The task is to find, among 8 crystals of space group Cmc2_1, one with a minimum direct gap of 3.230 eV, to within 0.090 eV. Each candidate is calculated separately with PBE in SIESTA. The crystal structures were relaxed beforehand with PBEsol, a different method from the one used for the values here. The mean atomic mass of each candidate is already known and is listed in the table below.

| candidate | mean atomic mass (u) |
|---|---|
| B3P2N | 18.1 |
| InB2N3 | 29.7 |
| AlB2N3 | 15.1 |
| Ga3P2N | 47.5 |
| TaAlO4 | 45.3 |
| Ba2YGaS5 | 66.0 |
| Al3P2N | 26.2 |
| In3P2N | 70.1 |

Within crystals of space group Cmc2_1, the minimum direct gap has mostly been smaller where the mean atomic mass is higher, according to earlier results. This rule, limited to crystals of space group Cmc2_1, steers the choice of candidates. For Ba2YGaS5, the first candidate, the calculated minimum direct gap is 1.674 eV. That is too low, so the next candidate has a lower mean atomic mass: TaAlO4, with 45.3 u. It gives 3.201 eV. That is within the tolerance of the target, and this crystal is the one we wanted.